Among 11 crystals of space group P6_3/mmc, I want one whose maximum zone-centre phonon frequency without LO shift is 610 cm⁻¹, within 20 cm⁻¹. I run r2SCAN in the unnamed code, one candidate after another.

I start from the bulk moduli calculated earlier for each candidate.

```
candidate  bulk modulus (GPa)
SrCuN                    95.1
Al2GeC                  129.9
AlCuO2                  188.4
TiMoN2                  324.8
Zr2RuB                  152.8
C                       451.8
Si                       96.9
Sc2Ge                    85.8
ScN                     171.8
GaCuO2                  174.8
InCuO2                  140.5
```

My choice follows earlier results for crystals of space group P6_3/mmc, in which the maximum zone-centre phonon frequency without LO shift is mostly higher where the bulk modulus is higher.

I begin with GaCuO2 and get a maximum zone-centre phonon frequency without LO shift of 767 cm⁻¹. The result is above the target, so the next pick has a lower bulk modulus. That is Al2GeC, with 129.9 GPa, and it gives 622 cm⁻¹. That is the crystal sought. I needed two runs to find it.